### The mean nearest-neighbour distance of crystals that contain cerium compared with a target value

Sought: a crystal among 10 crystals that contain cerium whose mean nearest-neighbour distance is 2.44 Å, within 0.02 Å. The mean nearest-neighbour distance is obtained with PBEsol in GPAW, for one candidate at a time. Known values of the mean atomic mass for the candidates are given in the following table.

```json
[
  {"candidate": "CeCu2SiGe", "structure": "I4mm", "mean atomic mass (u)": 74},
  {"candidate": "LaCe2Ir9", "structure": "R3m", "mean atomic mass (u)": 179},
  {"candidate": "CeIr3", "structure": "R-3m", "mean atomic mass (u)": 179},
  {"candidate": "CeZn2", "structure": "P6/mmm", "mean atomic mass (u)": 90},
  {"candidate": "Ce2ZrO6", "structure": "P-3m1", "mean atomic mass (u)": 52},
  {"candidate": "Ce2HfO6", "structure": "P-3m1", "mean atomic mass (u)": 62},
  {"candidate": "Ce2TiO6", "structure": "P-3m1", "mean atomic mass (u)": 47},
  {"candidate": "Ce2SO2", "structure": "P-3m1", "mean atomic mass (u)": 69},
  {"candidate": "BaNaCeSbO6", "structure": "F-43m", "mean atomic mass (u)": 52},
  {"candidate": "CeN", "structure": "rock salt", "mean atomic mass (u)": 77}
]
```

In the earlier results for crystals that contain cerium, the mean nearest-neighbour distance was mostly larger for crystals whose mean atomic mass is higher. This trend guided the order in which candidates were examined.

For the first candidate, Ce2HfO6, a value of 2.24 Å is found.

Since the value is too low, a candidate with a higher mean atomic mass is chosen. CeZn2 (90 u) gives 2.79 Å.

A straight line through the last two results puts the target at a mean atomic mass of about 72 u. Of the remaining candidates, CeCu2SiGe comes closest with 74 u, and it gives 2.52 Å.

A straight line through the last two results puts the target at a mean atomic mass of about 69 u. Of the remaining candidates, Ce2SO2 comes closest (69 u), and it gives 2.45 Å.

A value of 2.45 Å is obtained for Ce2SO2, which meets the target after four runs.